### Biaxial strain in the (10-10) plane required for a given minimum direct gap of AlGa3O6 (R3)

Calculations with PBE+D3 in SIESTA 5.4.2 are used to find the biaxial strain in the (10-10) plane that brings the minimum direct gap of AlGa3O6 (R3) to 3.18 eV within 0.02 eV. Prior to these calculations, all structures were relaxed with PBEsol. Calculations are available only at the following settings: -1.6, -0.8, 0, +0.8 and +1.6 %.

The search begins at -0.8 %, which gives 3.56 eV. The result lies above the target. To establish the direction, a second run is carried out at -1.6 %, which yields 3.64 eV.

The last step went in the wrong direction, so the next run is made at +0.8 %, on the other side. It gives 3.34 eV. A straight line through the last two runs reaches the target at about +2.08 %. The nearest available setting is +1.6 %, which gives 3.18 eV. This satisfies the tolerance, and the search is concluded.